Among 12 crystals of space group P3m1, we want one whose maximum zone-centre phonon frequency without LO shift comes to 389 cm⁻¹, within 20 cm⁻¹. The calculations use PBEsol in the unnamed code, one candidate at a time.

Here is the bulk modulus for each candidate, as found in earlier calculations:

| candidate | bulk modulus (GPa) |
|---|---|
| Hf2NbC2N | 276.11 |
| WMoSiB | 256.04 |
| GaAuPdSb | 112.41 |
| Ga6Sb2AsP3 | 67.10 |
| Hg6Te3Se2S | 45.96 |
| Hg3TeSeS | 48.84 |
| Zr2TiMoN4 | 270.34 |
| TiCrSiC3 | 189.39 |
| Y3ScGa4In4N12 | 184.38 |
| TiAl2Cu | 106.12 |
| Zr2TaSiC4 | 170.34 |
| Al6Sb2AsP3 | 69.95 |

We can use a trend seen in earlier results for crystals of space group P3m1. Those with a higher bulk modulus mostly have a higher maximum zone-centre phonon frequency without LO shift, which tells us where to look. The first candidate is Zr2TaSiC4, which gives 753 cm⁻¹. Too high. So we look for a lower bulk modulus and choose Hg6Te3Se2S, at 45.96 GPa. Its result is 235 cm⁻¹. If we draw a straight line through the last two results, the target falls at a bulk modulus of about 82.94 GPa. The closest remaining candidate is Al6Sb2AsP3 (69.95 GPa), which gives 442 cm⁻¹. Following a straight line through the two latest results, we want a bulk modulus near 63.81 GPa. Ga6Sb2AsP3, with 67.10 GPa, is the closest one left. It gives 358 cm⁻¹. Here the search comes to an end without a hit. To see why, look at the range: based on what we have computed and the rule behind the search, the bulk modulus should sit between 67.10 GPa and 69.95 GPa. Every candidate still left lies outside it. Of the crystals we did compute, Ga6Sb2AsP3 came closest, with 358 cm⁻¹.